### Matching a required band gap within a set of films that contain selenium

A band gap of 2.6 eV, with a tolerance of 0.1 eV, is to be found among 9 films that contain selenium. Each candidate is calculated separately with LDA in CP2K 2026.2.

Earlier calculations provide mean nearest-neighbour distance for all candidates, as summarised below.

```
candidate           crystal structure                     film  mean nearest-neighbour distance (Å)
GeSb2Te2Se2(10-11)               R-3m                    3.5 Å                               2.7356
Zn2TeSe(11-20)                   P3m1                    8.3 Å                               2.4262
SnPbTeSe(11-20)                   R3m                    8.8 Å                               2.8160
CdSe(110)                 zinc blende                    8.6 Å                               2.5741
Cu6Ag2SeO3(0001)                    –  12 Å, Se at the surface                               1.9214
Sn3Te2Se(010)                    C2/m                   13.1 Å                               2.8620
Ge3TeSeS(010)                      Cm                    5.9 Å                               2.4592
AlAgSe2(110)                    I-42d                    4.2 Å                               2.3835
MnSe(001)                   rock salt                   12.8 Å                               2.5688
```

Previous results on films that contain selenium were used as a guide. For these, a larger mean nearest-neighbour distance has mostly been accompanied by a smaller band gap.

The first candidate is GeSb2Te2Se2(10-11), for which a band gap of 0.0 eV is obtained.

The value is too low. A candidate with a smaller mean nearest-neighbour distance, AlAgSe2(110) at 2.3835 Å, was calculated next and yields 2.6 eV.

The result lies within tolerance, so this is the crystal being searched for.